# Crystals that contain indium: picking a crystal by its bulk modulus

Find one of 12 crystals that contain indium whose bulk modulus is 66.34 GPa, within 4.00 GPa. You compute the candidates one after another using PET-OMAD-S in UPET 0.3.1. We start from known values. The next table gives the mean nearest-neighbour distance of each candidate from earlier work.

<table>
<tr><th>candidate</th><th>structure</th><th>mean nearest-neighbour distance (Å)</th></tr>
<tr><td>In4SbAs3</td><td>P-43m</td><td>2.67</td></tr>
<tr><td>Al5In2P7</td><td>R3m</td><td>2.39</td></tr>
<tr><td>Y2Sc2InN5</td><td>R3m</td><td>2.32</td></tr>
<tr><td>InAlN2</td><td>P3m1</td><td>1.98</td></tr>
<tr><td>In4SbAs2P</td><td>P-42m</td><td>2.62</td></tr>
<tr><td>Ga2In4Sb3P3</td><td>P3m1</td><td>2.56</td></tr>
<tr><td>InBiTe</td><td>P3m1</td><td>3.07</td></tr>
<tr><td>NaInO2</td><td>R-3m</td><td>2.27</td></tr>
<tr><td>In7Cu2Ag2Au</td><td>P2</td><td>2.78</td></tr>
<tr><td>Ga2InAs2N</td><td>P3m1</td><td>2.26</td></tr>
<tr><td>Ga3InSb3N</td><td>R3m</td><td>2.29</td></tr>
<tr><td>In8AsP7</td><td>Cm</td><td>2.40</td></tr>
</table>

Past results for crystals that contain indium guide the search. In these crystals a larger mean nearest-neighbour distance mostly means a lower bulk modulus.

NaInO2 comes first, with a bulk modulus of 93.45 GPa. That is too high, so the next candidate has a larger mean nearest-neighbour distance: In8AsP7, with 2.40 Å. It gives 56.18 GPa. Joining the last two results by a straight line, you expect the target at a mean nearest-neighbour distance of about 2.36 Å. You pick Al5In2P7, at 2.39 Å, and get 76.87 GPa. After three runs, the search stops. The results and the search rule put the mean nearest-neighbour distance of the wanted crystal between 2.39 Å and 2.40 Å. No untried candidate falls in this window, so the search returns no crystal. Of all results, In8AsP7 comes closest, with 56.18 GPa.